The density of CaHg (CsCl type) should come to 6.329 g/cm³ (tolerance 0.200 g/cm³). The share of Hg replaced by Cd is varied, and each setting is calculated with PBEsol in VASP. The available settings are 0, 33.3, 66.7 and 100 %, and no others can be run.

At 0 % the result is 7.742 g/cm³. Too high on the first run, which already used an extreme setting. The remaining choices all lie on one side. Trying 66.7 %: 5.716 g/cm³. Straight-line estimate: 47 %. The run at 33.3 %, nearest to it, yields 6.724 g/cm³. Between 33.3 % and 66.7 % the result passes 6.329 g/cm³, yet both miss the tolerance. There is no setting in between. Best available: 33.3 %, giving 6.724 g/cm³. By a straight line between the two, the target would be reached at roughly 46 %.